# A search of crystals that contain potassium for a prescribed effective electron mass

This section searches 8 crystals that contain potassium for an effective electron mass of 0.34 mₑ within 0.03 mₑ, calculating one candidate at a time with LDA in GPAW 26.7.0. All calculations use structures relaxed beforehand with PBE.

From earlier calculations, the minimum direct gap of the candidates is as follows.

```
candidate	structure	minimum direct gap (eV)
KSbS2	R-3m	1.30
KLaMgTeO6	F-43m	2.07
KBe2BO3F2	R32	5.69
KTaO3	cubic perovskite	2.65
K2CdSiSe4	I-4	1.76
KLaMgMoO6	F-43m	1.91
KLaMgWO6	F-43m	2.53
RbKAu6S4	Cm	1.24
```

In earlier results for crystals that contain potassium, the minimum direct gap and the effective electron mass mostly rise together, a larger minimum direct gap corresponding to a larger effective electron mass. This trend directs the search. The search begins with KLaMgWO6. Its effective electron mass is 1.11 mₑ. Being above the target, the result points to a crystal with a smaller minimum direct gap. For RbKAu6S4, with 1.24 eV, the calculation gives 0.35 mₑ. Since this crystal matches the target of 0.34 mₑ, the search concludes with it.